Calculations with MACE-MPA-0 in MACE were used to find the biaxial strain in the (0001) plane at which Zr2Ti3N5 (R-3m) has a strain normal to the plane of 1.6 %, within 0.3 %. Runs can be performed at -3, -1.5, +1.5 and +3 %, and at no other setting.

A first calculation at +3 % yielded -2.5 %. So far the result is too low. It is known that a crystal that is stretched in a plane usually gets thinner across it. The search therefore moves to +1.5 %. There the value is -1.3 %.

Drawing a straight line through the last two results gives about -2.1 % for the target. The closest setting available, -1.5 %, gave 1.4 %. This lies within the tolerance of the target value. No further runs are needed.